I looked for a crystal with a formation energy of -2.55 eV/atom, within 0.10 eV/atom, among 13 crystals that contain vanadium, working through them one at a time with PBE in the unnamed plane-wave code. The table below lists the mean nearest-neighbour distance of each candidate, taken from earlier calculations.

| candidate | mean nearest-neighbour distance (Å) |
|---|---|
| VMnZn (Ama2) | 2.318 |
| Ba2VSbO6 (P4/mmm) | 2.193 |
| TaVSiC (R3m) | 2.226 |
| Ta2Nb5VN8 (P3m1) | 1.965 |
| GdV2BiO8 (I-4m2) | 1.836 |
| TaVSe5 (I4mm) | 2.374 |
| ScTi2V (Pmm2) | 2.796 |
| TaV2MoO8 (Cm) | 1.897 |
| TiVW2O8 (Immm) | 1.965 |
| HfNbV2O8 (P2) | 1.967 |
| Na2V2S3O3 (R3m) | 2.209 |
| VMnO4 (Pmn2_1) | 1.895 |
| Sr4VAlO8 (C2/m) | 2.089 |

In earlier results for crystals that contain vanadium, the ones with a larger mean nearest-neighbour distance mostly have a higher formation energy too, so I picked candidates with that in mind.

I started with TiVW2O8, whose formation energy came out at -2.31 eV/atom. Being too high, the result pointed to a crystal with a smaller mean nearest-neighbour distance. That was TaV2MoO8, at 1.897 Å, with a result of -2.30 eV/atom. Contrary to the rule of thumb, TaV2MoO8 took the value further from the target, which shows that the mean nearest-neighbour distance does not decide everything. The search went on nonetheless. Since the result was above the target, I moved to GdV2BiO8, with a smaller mean nearest-neighbour distance of 1.836 Å, and got -2.50 eV/atom. That makes this crystal the one being looked for, and the search stops here.